What share of S replaced by Se brings the density of CuCSN (R3m) to 2.97 g/cm³? We accept anything within 0.03 g/cm³ and find it with HSE06 calculations in the unnamed plane-wave code. Keep in mind that runs are possible only at 0, 25, 50, 75 and 100 %, and at no other setting.

The first run is at 100 %, and it gives 3.41 g/cm³. Since the first run sat at one end of the range and its value was already too high, there is only one direction left to go. So we move to 75 %, which gives 3.28 g/cm³. A straight line through the last two runs reaches the target at about 15 %. The nearest setting we can use is 25 %, and it gives 2.98 g/cm³. That meets the target: at 25 % the value is 2.98 g/cm³, close enough to 2.97 g/cm³. It took three runs in total.